Among 11 crystals of three elements, which one has a volume per atom of 14.8 Å³ to within 0.3 Å³? We calculate the volume per atom with PBE in VASP, taking one candidate at a time. As a guide, the following table lists the known mean atomic mass of each candidate.

```
candidate,mean atomic mass (u)
Ni2PtSi3 (Pmmn),66.1
Lu3Hf2F (P4/mmm),150.1
CdSnO2 (P3m1),65.8
Ag4BrCl3 (C2/m),77.2
SrZrO2 (P4/nmm),52.7
MgZn4O (I4/m),50.3
NaTaO2 (Pmmm),59.0
TaAuMo (P4/mmm),158.0
Ga3InP4 (P4/mmm),56.0
ScSbTe4 (F-43m),112.9
PrCuAs2 (P-3m1),88.6
```

For crystals of three elements, earlier results indicate that the volume per atom is mostly larger where the mean atomic mass is higher. The choice of candidates follows this trend.

1. Starting with TaAuMo, we obtain a volume per atom of 22.8 Å³.
2. To bring the value down, the next candidate is PrCuAs2, with a lower mean atomic mass, namely 88.6 u. Its result is 21.7 Å³.
3. Since the value is too high, we choose SrZrO2, which has a lower mean atomic mass of 52.7 u. The calculation yields 19.5 Å³.
4. We are above the target, so a crystal with a lower mean atomic mass comes next. For MgZn4O, with 50.3 u, the value is 15.0 Å³.

With this value inside the tolerance, the search is complete after four runs, and this crystal is the one sought.